At which pressure does TiCu (P4/nmm) reach a density of 7.2 g/cm³, within 0.1 g/cm³? PBEsol calculations in VASP 6.6.1 answer this. The available settings are 0, 3, 6 and 12 GPa, and no others.

At 3 GPa: 6.8 g/cm³. The value is too low. Since pressure raises the density, the next setting is 6 GPa, which gives 6.9 g/cm³.

The last two runs, joined by a straight line, point to about 15.0 GPa. At 12 GPa, the closest available, the result is 7.2 g/cm³. The result is close enough to 7.2 g/cm³, so the search is complete after three runs.